## Share of In replaced by Ga as a handle on the volume per atom of InSb (zinc blende)

In this exercise, the share of In replaced by Ga is varied until the volume per atom of InSb (zinc blende) lies within 0.30 Å³ of 31.67 Å³. The volume per atom is calculated with PBEsol in VASP 6.6.1. The settings that can be run are 0, 25, 50, 75 and 100 %, and nothing in between.

Starting at 25 %, the result is 33.10 Å³. This is too high, and a single run does not show which way to go, so a second run is made at 50 %. It gives 31.56 Å³.

That is close enough to 31.67 Å³ to lie within the tolerance, so the search stops after two runs. An interpolated setting for exactly 31.67 Å³ would be about 48.2 %.